Which of 10 crystals of space group Immm has a band gap of 3.51 eV within 0.05 eV? Candidates are calculated one at a time with WC in FLEUR. Before these calculations, all structures had been relaxed with PBEsol. Known mean atomic mass for all candidates:

```
candidate   mean atomic mass (u)
YAl2N3                      30.8
Co2PdSi6                    43.6
Al2Ni                       37.6
YGa2N3                      45.1
Si3SnO8                     27.6
Sc2InN3                     41.1
La2YSe3                    100.6
YIn2N3                      60.1
Ti2NbCN2                    38.1
InCuAu2Sn2                 135.0
```

For crystals of space group Immm, earlier results show that those with a higher mean atomic mass mostly have a smaller band gap. The next candidate is chosen on this basis.

First run: Ti2NbCN2, giving 0.00 eV.

Since the value falls short of the target, Si3SnO8 is chosen next for its lower mean atomic mass of 27.6 u. Result: 3.53 eV.

This crystal is the one sought. The search is complete.